**Strain along [001] under uniaxial stress as a handle on the minimum direct gap of SnO2 (rutile)**

At which strain along [001] under uniaxial stress does the minimum direct gap of SnO2 (rutile) come to 1.062 eV, within 0.020 eV? Calculations with LDA in FLEUR MaX-R8.1 answer this. Structures were not relaxed with the method used here but earlier, with PBEsol. Runs can only be set up at the following settings: -3, -1.5, 0, +1.5 and +3 %.

We start at 0 % and obtain 0.868 eV. The value is too low. One run alone does not tell the direction, so we try -1.5 % next and get 0.970 eV. A straight line through the last two runs reaches the target at about -2.9 %. The nearest available setting is -3 %, which gives 1.072 eV. This result lies within the tolerance, and the search ends here.